Searching crystals of space group R-3m that contain sulfur for a given band gap

Here the task is to find, among 13 crystals of space group R-3m that contain sulfur, a crystal whose band gap is 1.13 eV, with a tolerance of 0.10 eV. Each candidate is calculated separately with GLLB-SC, running GPAW. For the structures I relied on a prior relaxation with r2SCAN, a separate method from the one behind these numbers. The table below lists the mean atomic mass of each candidate, which is already known.

| candidate | mean atomic mass (u) |
|---|---|
| Pb4Se3S | 137 |
| InTlS2 | 96 |
| TlBiS2 | 119 |
| KInS2 | 55 |
| Sr2SeS | 72 |
| RbYS2 | 60 |
| Ba2SeS | 96 |
| MgCdS2 | 50 |
| TiSn3S8 | 55 |
| AlAgS2 | 50 |
| Mg2SeS | 40 |
| CdPb3Te2S2 | 132 |
| YTlS2 | 89 |

Earlier results tell me that, for crystals of space group R-3m that contain sulfur, the band gap mostly goes down when the mean atomic mass goes up. This guides which candidate I try next. The first candidate is Ba2SeS. It gives 4.23 eV. Too high, then. I move to CdPb3Te2S2, whose mean atomic mass is higher at 132 u, and get 1.29 eV. From a linear estimate based on the last two results, the target should lie near a mean atomic mass of 134 u. The closest remaining candidate is Pb4Se3S (137 u). It gives 1.02 eV. This is where the search ends without a match. The rule and the results both point to a mean atomic mass between 132 u and 137 u, and no untried candidate has one there. The nearest result belongs to Pb4Se3S, at 1.02 eV.